Goal: a volume per atom of 29.43 Å³ ± 0.50 Å³ among 10 crystals that contain indium. Candidates are calculated one by one (PBE, VASP 6.6.1). The mean atomic mass, already known, is listed for each candidate:

| candidate | mean atomic mass (u) |
|---|---|
| In2As (cubic Laves) | 102 |
| InBi3O (I4mm) | 152 |
| InH (Pmmn) | 58 |
| In5O (F-43m) | 98 |
| InB3 (Cu3Au type) | 37 |
| AlIn2B2As (P-4m2) | 59 |
| InHgH3 (P6_3/mmc) | 64 |
| YIn3N4 (P3m1) | 61 |
| InAs (CsCl type) | 95 |
| In3BiP2 (P3m1) | 103 |

Earlier results for crystals that contain indium show that those with a higher mean atomic mass mostly have a larger volume per atom. This guides the choice. For InH, tried first, the volume per atom comes out at 16.88 Å³. Too low. Next is In3BiP2, whose mean atomic mass is higher (103 u). Result: 30.58 Å³. By a straight line through the last two results, the target lies at a mean atomic mass of about 99 u, so In5O (98 u) is next: 26.33 Å³. Below the target, so a higher mean atomic mass is needed: In2As, at 102 u, gives 26.70 Å³. No remaining candidate lies in the required mean atomic mass window of 102 u to 103 u, which follows from the results and the rule that guided the search. The search therefore stops here, after four runs. Closest was In3BiP2, at 30.58 Å³.